Finding the pressure that gives YScAlN3 (Amm2) the band gap we want

So, for YScAlN3 (Amm2): which pressure brings its band gap to 2.169 eV, to within 0.005 eV? We'll work it out with PBE0, using VASP. For the structures, we started from ones relaxed with r2SCAN. The runs are limited to 0, 4, 8 and 12 GPa, with nothing in between.

First try: 12 GPa, which gives 2.143 eV.

Too low on the first try, and that was at the end of the range, so there is nothing further in that direction. We go to 8 GPa, which comes out at 2.171 eV.

So we're within the tolerance, and that ends the search.